For AlCu (R-3m), the density depends on the strain along [0001] under uniaxial stress. Runs with PET-OMat-S in UPET find the strain along [0001] under uniaxial stress that gives 5.554 g/cm³, within 0.010 g/cm³. Only the settings -1.2, 0, +1.2 and +2.4 % can be computed.

First run at 0 %. Result: 5.523 g/cm³. Result so far: too low. From physics, stretching a crystal usually lowers its density. The search therefore continues with -1.2 %, which gives 5.573 g/cm³. Between -1.2 % and 0 % there is no further setting. The target 5.554 g/cm³ lies between their results. Neither is within the tolerance. We report -1.2 % as the closest, with 5.573 g/cm³. A straight line through the two results gives about -0.7 %.